Which of 10 crystals that contain sulfur reaches a Debye temperature of 400.6 K, within 8.0 K, is settled by calculation. With MACE-MPA-0 in MACE, the candidates are treated one at a time.

Earlier calculations give the volume per atom of every candidate. These values are collected in the following table.

```
candidate	structure	volume per atom (Å³)
Zn3CdSe2S2	R3m	23.43
Hf2Sn2SeS7	P1	21.06
KMg2InS4	I-42m	25.91
Cd5TeSe2S2	I-4m2	29.75
SnPb4Se2S3	I4/mmm	28.09
CdCu2SnSe2S2	Fmm2	23.46
Zn6TeSe2S3	P3m1	22.82
InAuS2	R-3m	24.80
NbBS4	I4_1/amd	17.76
MgTiS3	P1	20.17
```

Earlier results for crystals that contain sulfur show that those with a larger volume per atom mostly have a lower Debye temperature. This guides the choice of the next candidate.

The search starts with Zn3CdSe2S2. Its Debye temperature is 261.0 K. The value falls short, so we pick NbBS4, whose volume per atom is smaller at 17.76 Å³. It yields 396.6 K. This crystal is therefore the one we were looking for.